Among 16 crystals of space group I4/m, I look for one with a Young's modulus of 113.0 GPa, allowing 10.0 GPa either way. Each candidate is calculated separately with MACE-MPA-0 in MACE. For each candidate, the mean nearest-neighbour distance is known from earlier calculations and is given here.

```
candidate  mean nearest-neighbour distance (Å)
Ni4Re                                     2.51
Sc4GaN5                                   2.21
Ag4Mo                                     2.89
NbNi4                                     2.52
Fe4Ni                                     2.47
Mg4ZnS5                                   2.58
Ag4TeSe5                                  2.75
Sr2TiIrS6                                 2.53
Sr2TiOsS6                                 2.53
Hf4CrN5                                   2.20
NiIr4Si10                                 2.41
BaPt4Si4                                  2.53
Hf5CN4                                    2.25
Au4TeSe5                                  2.75
Ti5CN4                                    2.11
ZnCd4O5                                   2.25
```

For crystals of space group I4/m, earlier results suggest that the Young's modulus is mostly lower where the mean nearest-neighbour distance is larger. I let this guide the search. I begin the search with Au4TeSe5 and obtain a Young's modulus of 66.1 GPa. That is too low, so I turn to a crystal with a smaller mean nearest-neighbour distance: Mg4ZnS5, whose mean nearest-neighbour distance is 2.58 Å. It gives 114.6 GPa. This is the crystal I was looking for, so the search ends here.